For MgSc2C2 (P-6m2), we search for the biaxial strain in the (0001) plane that gives a volume per atom of 15.67 Å³ within 0.03 Å³, using AM05 in VASP 6.6.1. A run is possible at -1, -0.5, 0, +0.5 and +1 %, and at no setting in between or beyond.

We start at +0.5 % and obtain 15.52 Å³.

Because the value is too low and stretching a crystal usually gives it more volume, the search chooses +1 % next. That run returns 15.66 Å³. The target, 15.67 Å³, is reached within the tolerance, and the search stops.